At which biaxial strain in its plane does the maximum zone-centre phonon frequency without LO shift of CdI2 (single layer) reach 153 cm⁻¹, within 1 cm⁻¹? This is answered with PBEsol calculations in GPAW 26.7.0. Only the following settings can be run: -3, -1.5, 0, +1.5 and +3 %.

A first calculation at +3 % gives 137 cm⁻¹. Next run: 0 %, which gives 148 cm⁻¹. It was chosen because the first run used a setting at one end of the range and gave too low a value, so all remaining candidates lie on one side. From the last two results, a straight line meets the target at roughly -1.4 %. The run at -1.5 %, the closest available, gives 153 cm⁻¹. This is within the tolerance, so the search stops here.